Locating a desired volume per atom among crystals that contain germanium

To find which of 9 crystals that contain germanium has a volume per atom of 16.5 Å³ within 0.5 Å³, I calculated the candidates one by one using VASP at the TPSS level. The following table gives the known mean atomic mass for every candidate.

```
candidate  structure  mean atomic mass (u)
Hf2GeN4        P-3m1                 69.38
GeO2            Pbca                 34.88
Ge3C           P-3m1                 57.48
LaAl2Ge2       P-3m1                 67.63
SiGe2Sn         Pmm2                 73.01
BaPtGe         P-6m2                135.01
SiGe3Sn2        P3m1                 80.57
VWGe2           Pmm2                 95.01
TiMoGe          P3m1                 72.15
```

Earlier results for crystals that contain germanium show that those with a higher mean atomic mass mostly have a larger volume per atom, and I used this to guide the choice. A first calculation for Hf2GeN4 gave 13.8 Å³. As the result was below the target, the next candidate needed a higher mean atomic mass. SiGe3Sn2, with 80.57 u, gave 27.0 Å³. From the last two results, a linear estimate pointed to a mean atomic mass of about 71.67 u. Among the remaining candidates, TiMoGe was closest, with 72.15 u, and its result was 16.4 Å³. That places the crystal within the tolerance, and the search among the candidates ended there.